Control of mean nearest-neighbour distance in AlAs (zinc blende) by strain along [001] under uniaxial stress

At what strain along [001] under uniaxial stress does the mean nearest-neighbour distance of AlAs (zinc blende) reach 2.4871 Å, within 0.0008 Å? Calculations with PBE in Quantum ESPRESSO 7.5 are used to answer this. Calculations are available only at 0, +1.5, +3 and +4.5 %.

At 0 %, the first run yields 2.4828 Å. The value so far is too low. Since stretching a crystal usually moves its atoms apart, the next setting is +3 %, which gives 2.4930 Å. From a linear estimate through the last two points, the target lies at about +1.3 %. The run at the nearest available setting, +1.5 %, gives 2.4876 Å. The target value 2.4871 Å is reached within the tolerance, which ends the search.